At which pressure does the minimum direct gap of WMoO6 (Cmm2) reach 2.695 eV, within 0.007 eV? Calculations with HSE06@PBE in GPAW answer this. The crystal structures were relaxed beforehand with PBE. The settings available for runs are 0, 3, 6 and 9 GPa, and no others.

At 0 GPa, the first run yields 2.742 eV. The first run sat at the edge of the available settings. Its value came out too high. All remaining candidates lie on one side, and 6 GPa is next. It yields 2.651 eV. Drawing a straight line through the last two results gives about 3.1 GPa. The nearest setting we can use is 3 GPa. There the value is 2.692 eV. The tolerance is met, so the search ends. It took three runs in total.

The table gives each run in the sequence in which it was done.

```
pressure (GPa),minimum direct gap (eV)
0,2.742
6,2.651
3,2.692
```